At which share of Li replaced by Ag does the lattice parameter a of Li2PdH2 (I4/mmm) reach 4.6125 Å, within 0.0200 Å? Calculations with r2SCAN in VASP 6.6.1 answer this. Calculations are available only at 0, 50, 75 and 100 %.

A first calculation at 0 % yields 4.3572 Å. A result that is too low at an extreme setting leaves settings on one side only. The search therefore continued with 50 %. This run gave 4.4923 Å. A straight line through the last two runs reaches the target at about 94 %. The nearest available setting is 100 %. It gives 4.6673 Å. A linear estimate from the last two runs puts the target near 84 %. The closest setting is 75 %, which gives 4.5706 Å. Between the neighbouring settings 75 % and 100 %, the result crosses the target of 4.6125 Å. Both results remain outside the tolerance. Of the two, 75 % comes closest, with 4.5706 Å. By a straight line, the target would be reached at about 86 %.